### Determination of the strain along [110] under uniaxial stress that yields a prescribed uniaxial stress in Pb2Sb2O7 (Fd-3m)

Calculations with PBE in VASP 6.6.1 are used to find the strain along [110] under uniaxial stress for which Pb2Sb2O7 (Fd-3m) attains a uniaxial stress of −2.3 GPa, to within 0.4 GPa. The settings considered here are restricted to -2, -1, +1 and +2 %.

The search is begun at +2 %, where 3.4 GPa is found. It is known that more stretching needs more tensile stress. With the current value too high, the calculation was therefore repeated at −1 %, which yielded −2.5 GPa. The target is thus reached within the tolerance, and the search was completed after two runs. Exactly −2.3 GPa is estimated, by interpolation between the runs, to lie at about −0.90 %.